The question is which of 12 crystals of space group Amm2 has a volume per atom of 10.499 Å³, within 0.700 Å³. The volume per atom is calculated with PBEsol in VASP 6.6.1, one candidate at a time.

The mean atomic mass is already known for each candidate. It is listed below.

| candidate | mean atomic mass (u) |
|---|---|
| InAuSn | 144 |
| GaInCd4Ag2Se8 | 93 |
| Ga2W2BC | 88 |
| GaIn3Sb3N | 99 |
| Ga4SbAs2P | 73 |
| CsKPb2Br6 | 107 |
| Zr2HfTi5N4 | 55 |
| Nb2Mo2Si5Ge3 | 61 |
| CoNiSi | 49 |
| RbIn3C5 | 54 |
| Ta3Nb3Ga4 | 110 |
| Zr3Ta5N8 | 81 |

Earlier results for crystals of space group Amm2 show a trend. Those with a higher mean atomic mass mostly have a larger volume per atom. This trend guides the choice of candidates.

The search starts with InAuSn. The result is 23.992 Å³.

The last result is too high. A lower mean atomic mass should help, so GaIn3Sb3N (99 u) is calculated. It gives 27.466 Å³.

GaIn3Sb3N did not follow the tendency. Its result is further from the target. The mean atomic mass is not the whole story, and the search goes on. Since the value exceeds the target, I took CoNiSi, whose mean atomic mass is lower at 49 u. The result was 10.893 Å³.

The search is complete after three runs. This crystal meets the target.